Solving for strain along [001] under uniaxial stress: the uniaxial stress of MnH4Cl2O2 (C2/m)

At which strain along [001] under uniaxial stress does the uniaxial stress of MnH4Cl2O2 (C2/m) reach 1.0 GPa, within 0.1 GPa? r2SCAN calculations in VASP answer this. The set of possible settings consists of -3, -1.5, +1.5 and +3 % and nothing in between.

The first run, at -3 %, gives -1.3 GPa. The current result is too low. We use the fact that more stretching needs more tensile stress and choose +1.5 % as the next setting. This run gives 0.5 GPa.

A linear estimate puts the target at about +2.8 %. The closest available setting is +3 %, which yields 1.0 GPa. The result meets the target 1.0 GPa within the tolerance, and we stop here after three runs.